Among 12 films that contain antimony, we look for one whose electron affinity is 4.3 eV, to within 0.1 eV. Each candidate is calculated separately with SCAN, using VASP. The crystal structures used here had been relaxed beforehand with r2SCAN.

The table below summarizes the band gap of each candidate, taken from earlier calculations.

```
candidate,crystal structure,film,band gap (eV)
B3Sb2As(100),Imm2,7.2 Å,0.6
In3SbAsP(010),Cm,8.9 Å,1.1
Al6SbAs3P2(010),Cm,18.2 Å,1.6
NaSbO2(001),C2/c,8.7 Å,2.2
AlIn2SbAs2(100),Imm2,6.5 Å,0.5
Al4GaSb5(100),Imm2,4.4 Å,1.6
InAlSb2(11-20),P3m1,8.9 Å,1.2
AlSb(110),zinc blende,11.0 Å,0.7
Na3Sb(0001),P6_3/mmc,19.1 Å,0.9
Al3Ga2Sb5(100),Imm2,8.7 Å,0.9
AlGa2Sb2As(11-20),P3m1,6.4 Å,0.3
Ga2InSb3(100),I-4m2,8.9 Å,0.5
```

For films that contain antimony, earlier results suggest a simple trend: the band gap and the electron affinity tend to move in opposite directions, so a larger band gap mostly means a smaller electron affinity. We let this trend guide the search.

The first candidate is NaSbO2(001), and its electron affinity comes out as 2.6 eV.

That lies below the target, so we look for a smaller band gap. The choice is Na3Sb(0001), whose band gap is 0.9 eV, and the result is 1.9 eV.

The calculation for Na3Sb(0001) moved away from the target. This shows that the band gap is not the only thing that counts, and we continue. Since the value is too low, the next candidate should have a smaller band gap. We take AlGa2Sb2As(11-20), with 0.3 eV, which gives 4.7 eV.

Since the value is too high, the next candidate should have a larger band gap. We take B3Sb2As(100), with 0.6 eV, which gives 4.6 eV.

We are above the target, and a crystal with a larger band gap comes next: AlSb(110), at 0.7 eV. Its result is 4.3 eV.

This is close enough to the target, so we have found the crystal in question.